### Biaxial strain in the (001) plane required for a given volume per atom in GaIn6As2P5 (I4mm)

Target: volume per atom of GaIn6As2P5 (I4mm) equal to 22.091 Å³, within 0.040 Å³. The biaxial strain in the (001) plane needed is found from PET-OMat-S calculations in UPET. Runs are possible only at the following settings: 0, +0.8, +1.6 and +2.4 %.

Run 1, at +1.6 %: 22.376 Å³. Because stretching a crystal usually gives it more volume, and the value obtained so far is too high, the search was moved to +0.8 %. This run gave 22.165 Å³.

Further in the same direction, at 0 %, a value of 21.959 Å³ is found. No setting meets the tolerance. The target of 22.091 Å³ lies between the results for 0 % and +0.8 %, which are neighbouring settings, but neither result is close enough. The closest is +0.8 %, with 22.165 Å³. A straight line between the two results reaches the target at about +0.51 %.